Identifying, among crystals of two elements, a crystal of given transverse speed of sound

Among 13 crystals of two elements, one with a transverse speed of sound of 3.9 km/s to within 0.1 km/s is sought. Candidates are calculated one after another, using PBEsol in Quantum ESPRESSO. Values of mean nearest-neighbour distance for the candidates, as obtained in earlier calculations, are collected below.

```
candidate	mean nearest-neighbour distance (Å)
SrB6 (Pm-3m)	1.8874
CaAl2 (cubic Laves)	2.9676
Pd3Ru (Cu3Au type)	2.7225
Si3Ge (R3m)	2.3614
V3Au (Pm-3n)	2.4735
SiS2 (I-42d)	2.1408
GaAs (zinc blende)	2.4519
Si7Sn (P-4m2)	2.3888
SnC (zinc blende)	2.1791
HfB (rock salt)	2.3975
LiIr (WC type)	2.6376
FeAs2 (Pnnm)	2.3315
CsI (CsCl type)	3.9023
```

The selection relies on a trend seen in earlier results for crystals of two elements: a larger mean nearest-neighbour distance mostly accompanies a lower transverse speed of sound. The search begins with LiIr, which gives 2.3 km/s. Since the value falls short of the target, the search moves to a smaller mean nearest-neighbour distance and takes SrB6 (1.8874 Å). Its result is 5.7 km/s. A straight line through the last two results places the target at a mean nearest-neighbour distance of about 2.2846 Å. Of the remaining candidates, FeAs2 comes closest, at 2.3315 Å, and gives 4.0 km/s. The value is within the tolerance of the target, so this is the crystal that was looked for, and three runs were needed.